For Ga7As6P (R3m), we look for the biaxial strain in the (0001) plane at which the density comes to 5.33 g/cm³, allowing 0.01 g/cm³ either way. We use PET-MAD-S 1.6 in UPET 0.3.1 for each calculation. For this question, the runs are limited to -3.6, -2.4, -1.2 and 0 %. Other settings cannot be computed here.

At 0 %, the first calculation gives 5.12 g/cm³.

The current result is too low. We can use what we know, namely that stretching a crystal usually lowers its density, to pick −2.4 % as the next setting. It gives 5.32 g/cm³.

This result is within the tolerance, and we are done after two runs.